This protocol describes a search for the biaxial strain in the (0001) plane at which the volume per atom of WMoSeS3 (P3m1) equals 17.0 Å³ within 0.1 Å³. All runs use PBE+D3(BJ) in VASP. Each run must use one of the settings -3, -1.5, 0, +1.5 and +3 %. Other settings are not available.

The first run, at 0 %, gives 17.9 Å³.

Known from physics: stretching a crystal usually gives it more volume. With the current value too high, the search moves to −3 % and obtains 17.0 Å³. That is close enough to the target, and no further run is needed.